Runs with PBEsol in Quantum ESPRESSO 7.5 are used to pin down the strain along [111] under uniaxial stress at which the minimum direct gap of ZnGa2O4 (spinel) equals 2.498 eV, to within 0.010 eV. We can run at 0, +1, +2 and +3 % and at no other settings.

A first calculation at 0 % comes out at 2.710 eV. As the opening run used the end-most setting and the result was too high, the search can only go one way from here. +1 % gave 2.642 eV.

By a linear estimate the target sits at about +3.1 %, so the next run is at the nearest available setting, +3 %. Result: 2.492 eV. That is near enough to 2.498 eV. Search finished after three runs.